What biaxial strain in the (001) plane brings the strain normal to the plane of SrTiMnSe4 (Imma) to 1.29 %? We accept anything within 0.30 % and find it with PBEsol calculations in VASP. Keep in mind that runs are possible only at -3, -1.5, +1.5 and +3 %, and at no other setting.

The first run is at +3 %, and it gives -3.00 %. The value so far is too low. We know that a crystal that is stretched in a plane usually gets thinner across it, so the next setting should be on the side this points to. That is -1.5 %, and it gives 1.47 %. That falls within the tolerance, so we are done. For the record, an interpolation between runs puts exactly 1.29 % at roughly -1.32 %.